We are looking for a crystal among 11 crystals that contain magnesium whose band gap is 1.34 eV, give or take 0.30 eV. Each candidate is calculated separately with PBEsol in Quantum ESPRESSO. Before running these calculations, we relaxed all structures with r2SCAN. The following table gives the known mean atomic mass for each candidate.

```
candidate          mean atomic mass (u)
La2MgAu2Sn (P3m1)                135.80
Mg2PdPt (Heusler)                 87.53
MgZnIN (R3m)                      57.65
Mg5HgO6 (P4/mmm)                  34.84
MgF2 (fluorite)                   20.77
Sr2CaMgC4O12 (Pm)                 23.98
Mg5ZnO6 (P4/mmm)                  23.57
Mg5CdO6 (P4/mmm)                  27.49
Y2MgAu2Sn (P3m1)                 119.13
MgF2 (rutile)                     20.77
MgIn4CdS8 (F-43m)                 60.89
```

The choice is guided by what earlier results show for crystals that contain magnesium: where the mean atomic mass is higher, the band gap is mostly smaller.

The first candidate is Mg5ZnO6, and its band gap comes out as 2.82 eV. That is too high, so we move to a crystal with a higher mean atomic mass: MgZnIN, at 57.65 u. It gives 0.00 eV. A straight line through the last two results puts the target at a mean atomic mass of about 41.46 u. Among the remaining candidates, Mg5HgO6 comes nearest (34.84 u), and it gives 0.00 eV. To bring the result up, we choose Sr2CaMgC4O12, whose mean atomic mass of 23.98 u is lower. Its result is 4.50 eV. A linear estimate from the last two results points to a mean atomic mass of roughly 31.61 u. The closest candidate left is Mg5CdO6, at 27.49 u, which gives 1.35 eV. This is the one we were looking for, found after five runs.